The aim is to find the strain along [001] under uniaxial stress that gives SrTiO3 (I4/mcm) a mean nearest-neighbour distance of 2.0953 Å, to within 0.0005 Å. Runs with PBEsol+U in VASP 6.6.1 settle the question. Runs are available only at the following settings: -1, 0, +1 and +2 %.

Starting at 0 %, the calculation gives 2.1013 Å. At this point the value is too high. We know that stretching a crystal usually moves its atoms apart. Following that, the next choice is -1 %, and the result is 2.0956 Å. That is within the tolerance, so the search ends here.